A target density among crystals that contain carbon

This section looks for a crystal among 12 crystals that contain carbon whose density is 6.604 g/cm³, within 0.300 g/cm³. Candidates are calculated one after another with r2SCAN in the unnamed plane-wave code.

Known values of mean atomic mass for all candidates are listed here.

| candidate | structure | mean atomic mass (u) |
|---|---|---|
| NbVC | P3m1 | 51.95 |
| WMoC2 | Pmm2 | 75.95 |
| TiVMoC2 | R3m | 43.76 |
| ScTl3C3 | P6_3/mmc | 99.16 |
| NbVCO | P3m1 | 42.96 |
| Li3RuC4 | Immm | 21.24 |
| Hf3Mo3C2N4 | P-3m1 | 75.28 |
| Si6GeSnC4 | P1 | 33.99 |
| HfTa2Nb2C5 | Imm2 | 78.63 |
| HfAlCN | P3m1 | 57.87 |
| Sc2Cu3Ru3C2 | P-4m2 | 60.78 |
| Al4SeC2S | I-4 | 30.37 |

Among crystals that contain carbon, a higher mean atomic mass has mostly gone with a higher density in earlier results, and the search uses this as a guide.

First in line is WMoC2, with a density of 12.151 g/cm³. That is too high, so a crystal with a lower mean atomic mass comes next: Al4SeC2S, with 30.37 u. It gives 3.186 g/cm³. Following a straight line through the previous two results, a mean atomic mass of about 47.75 u should hit the target. The candidate nearest to that is TiVMoC2 (43.76 u), giving 6.536 g/cm³. This crystal is the one that was looked for, found after three runs.